Calculations with PBE in GPAW, carried out for one candidate at a time, are used to find which of 10 yttrium vacancies has a defect formation energy of 2.6 eV within 0.3 eV.

The table below lists the outward shift of the neighbours of each candidate, taken from earlier calculations.

```
candidate  crystal structure                                            defect  mean outward shift of neighbours (Å)
YGa5Co                P4/mmm                       Y vacancy, cell of 27 atoms                                 -0.13
YTaO4                   P2/c                       Y vacancy, cell of 23 atoms                                  0.16
Y2C2IBr                    –  Y vacancy (site 1 of 2), sheet, cell of 23 atoms                                  0.10
Y2Te2S                     –                Y vacancy, sheet, cell of 34 atoms                                 -0.09
YGa2                  P6/mmm                       Y vacancy, cell of 23 atoms                                  0.00
LiYGa4                 P-6m2                       Y vacancy, cell of 35 atoms                                 -0.12
Y10Si3Ge3              P-62m        Y vacancy (next to 3 Ge), cell of 31 atoms                                  0.10
YB4                   P4/mbm                       Y vacancy, cell of 39 atoms                                  0.00
YAl2InN4               P-42m                       Y vacancy, cell of 31 atoms                                  0.09
Y2SeO2                 P-3m1                       Y vacancy, cell of 29 atoms                                  0.28
```

Earlier calculations on yttrium vacancies indicate that outward shift of the neighbours and defect formation energy mostly rise together: a larger outward shift of the neighbours usually accompanies a higher defect formation energy. The candidates are chosen accordingly.

The Y vacancy in Y2Te2S is taken first and gives 4.6 eV. This is too high, so a crystal with a smaller outward shift of the neighbours is taken next: the Y vacancy in YGa5Co, whose outward shift of the neighbours is -0.13 Å. It gives 2.8 eV. With its result inside the tolerance, this crystal is the one sought, and no further candidates are examined.